It is to be determined at which biaxial strain in its plane the minimum direct gap of Bi2S3 (single layer) is 1.34 eV, with a tolerance of 0.01 eV. PBE calculations in FLEUR MaX-R8.1 are used for this. Prior to these calculations, all structures were relaxed with PBEsol. For this question, results can be obtained at 0, +1.2, +2.4 and +3.6 % only.

A first run was made at 0 %, giving 1.50 eV. Since the first run, at an extreme setting, gave a value that was too high, the settings on one side only are left. The next run is made with +1.2 %, giving 1.45 eV. The linear estimate based on the last two runs is about +3.8 %. Since +3.6 % is the nearest available setting, it was chosen, giving 1.34 eV. The value is accepted, since it falls within the tolerance of the target. The search ends after three runs.